The question for AlB2N3 (Fmm2) is which pressure gives a band gap of 1.97 eV within 0.02 eV. Runs with LDA in SIESTA 5.4.2 settle it. Runs are possible only at 0, 1, 2 and 3 GPa, so the answer is limited to these settings.

The search begins at 0 GPa, which gives 2.35 eV. Run one was made at the edge of the available settings. Its value was too high, which leaves settings on one side only. Setting 2 GPa comes next and gives 2.10 eV. A linear estimate from the last two runs puts the target near 3.0 GPa. We run at 3 GPa, the closest available setting, and obtain 1.98 eV. This is within the tolerance, so the search stops here.